Search over the strain along [1-100] under uniaxial stress for a target transverse strain of Li3N (P6_3/mmc)

Calculations with WC in SIESTA 5.4.2 were used to establish the strain along [1-100] under uniaxial stress at which Li3N (P6_3/mmc) attained a transverse strain of -0.8 %, with a tolerance of 0.1 %. The grid of settings comprised -3, -1.5, +1.5 and +3 % only.

Starting at -3 %, we obtained 0.7 %. Because a crystal that is stretched in one direction usually shrinks across it, and the result up to that point was too high, -1.5 % was chosen next. It gave 0.3 %.

A straight line through the last two runs reached the target at about +2.6 %. The nearest available setting was +3 %, which gave -0.7 %. This was within the tolerance, and the search ended.